Task: find which of 13 films with (001) faces has an electron affinity of 3.597 eV, within 0.200 eV. Electron affinity is calculated one candidate at a time with r2SCAN in VASP 6.6.1. All structures had been relaxed with PBE before these calculations.

The table lists the band gap of every candidate, taken from earlier calculations.

| candidate | crystal structure | film | band gap (eV) |
|---|---|---|---|
| Ge3SeO5(001) | – | 11 Å, Se at the surface | 1.6 |
| YNbO4(001) | P2/c | 10.6 Å | 3.8 |
| Ge(001) | P4_32_12 | 7.2 Å, H-capped | 1.7 |
| Ag2CO3(001) | P2_1/m | 15.0 Å | 1.1 |
| LuN(001) | – | 10 Å, Lu at the surface | 0.7 |
| ScAlO3(001) | Pnma | 7.5 Å | 4.2 |
| BaAg2SnSe4(001) | I222 | 12.9 Å | 0.9 |
| ScN(001) | – | 14 Å, Sc at the surface | 0.3 |
| RbF(001) | rock salt | 17.2 Å | 5.7 |
| Li2CO3(001) | C2/c | 8.7 Å | 5.8 |
| La4Y2O9(001) | C2/m | 8.8 Å | 4.0 |
| Sc2AlN3(001) | I4/mmm | 6.5 Å | 1.2 |
| HfO2(001) | I4_1/amd | 10.6 Å | 4.0 |

Earlier results for films with (001) faces show that those with a larger band gap mostly have a smaller electron affinity. This guides the choice of the next candidate. RbF(001) is calculated first and gives 0.367 eV. The result is below target. Next is Ge(001), with a smaller band gap of 1.7 eV, giving 3.645 eV. The result lies within the tolerance, so the search stops at this crystal.